The aim is to find, among 9 crystals that contain lithium, one with a density of 4.8 g/cm³ to within 0.2 g/cm³. I compute the density for one candidate at a time using SevenNet-l3i5+D3(BJ) in SevenNet. I use the known mean atomic mass of the candidates, given below, to guide the search.

| candidate | mean atomic mass (u) |
|---|---|
| Li6Si2SnF18 (P3) | 21 |
| NaLiBi2O6 (R32) | 54 |
| LiGaSeS (I2_12_12_1) | 47 |
| LiN3 (R-3m) | 12 |
| NaLi5CdBr8 (Immm) | 54 |
| KLiTa2O6 (R3) | 50 |
| NaLiTa2S6 (R32) | 58 |
| Li6SiSn2F18 (P3) | 24 |
| Li2CO3 (C2/c) | 12 |

I guide the selection by a trend seen in earlier results for crystals that contain lithium: a higher mean atomic mass mostly comes with a higher density.

LiGaSeS is calculated first and gives 3.7 g/cm³. The value lies below the target, so I select NaLiTa2S6, with a higher mean atomic mass of 58 u. I find 4.9 g/cm³. I therefore take this crystal as the one I was looking for, since its result meets the target within the tolerance. In total I made two runs.